# Finding the biaxial strain in the (001) plane that gives TiAs (rock salt) a chosen volume per atom

The aim is to find the biaxial strain in the (001) plane that brings the volume per atom of TiAs (rock salt) to 16.60 Å³, to within 0.09 Å³. Calculations use optB88-vdW in CP2K. Only the settings -4.5, -3, -1.5 and 0 % are available for runs.

We start at 0 % and obtain 17.69 Å³. Next comes -1.5 %, chosen because stretching a crystal usually gives it more volume and the value so far is too high. This run gives 17.24 Å³. Next, a linear estimate: about -3.6 %. The nearest available setting is -3 %, and it gives 16.79 Å³. The direction was right, so we push on to -4.5 %, which gives 16.35 Å³. Closest to 16.60 Å³ is -3 %, with 16.79 Å³, but it still lies outside the tolerance, as does its neighbour in the pair -4.5 % and -3 %. The target lies between their results. Drawing a straight line between them, it would be met at about -3.6 %.

All runs, in the sequence in which they were carried out, are collected here.

| strain (%) | volume per atom (Å³) |
|---|---|
| 0 | 17.69 |
| -1.5 | 17.24 |
| -3 | 16.79 |
| -4.5 | 16.35 |